This search looks for the pressure at which the band gap of ZnTe (wurtzite) comes to 1.305 eV, within 0.020 eV. Each run uses PBEsol+D3(BJ)+SOC in GPAW. These calculations start from structures relaxed with a different method, PBEsol. Only the values 0, 1.5, 3 and 6 GPa can be sampled in the calculations.

We start at 0 GPa. The result is 0.941 eV. Run one used the outermost setting, and the value came out too low. The remaining settings are all on one side. The search moved to 1.5 GPa. This run gave 1.072 eV. A linear estimate from the last two runs puts the target near 4.2 GPa. The closest setting is 3 GPa. It gives 1.192 eV. The direction was right, but the step was too small. A run further on, at 6 GPa, gives 1.309 eV. This value is close enough to the target. The search is complete after four runs.